### Candidates for a given maximum zone-centre phonon frequency without LO shift from crystals of space group Cmcm

The goal is to find, among 11 crystals of space group Cmcm, a crystal with a maximum zone-centre phonon frequency without LO shift of 285.4 cm⁻¹. A deviation of 30.0 cm⁻¹ is accepted. The maximum zone-centre phonon frequency without LO shift of each candidate is computed separately with PBE in Quantum ESPRESSO.

The table below gives the volume per atom of each candidate, taken from earlier calculations.

| candidate | volume per atom (Å³) |
|---|---|
| Si | 21.990 |
| CsAuSe | 39.407 |
| Na2AuP | 22.227 |
| NaHO | 11.405 |
| NaBF4 | 12.863 |
| CaBi2O4 | 15.943 |
| LiTaO3 | 14.393 |
| AgBF4 | 14.630 |
| KTaO3 | 20.413 |
| K2CuAs | 28.552 |
| TlCl | 33.192 |

The choice of candidates follows a trend seen in earlier results for crystals of space group Cmcm. In these, a larger volume per atom usually comes with a lower maximum zone-centre phonon frequency without LO shift. We start with LiTaO3. The calculation gives 857.0 cm⁻¹. The target is lower than this result. A candidate with a larger volume per atom is therefore chosen. KTaO3, at 20.413 Å³, gives 870.4 cm⁻¹. Against the trend, KTaO3 gives a result further from the target. The search goes on, with volume per atom as a guide but not a rule. To bring the value down, K2CuAs is chosen for its larger volume per atom (28.552 Å³). Result: 268.1 cm⁻¹. This crystal meets the requirement. The search ends after three runs.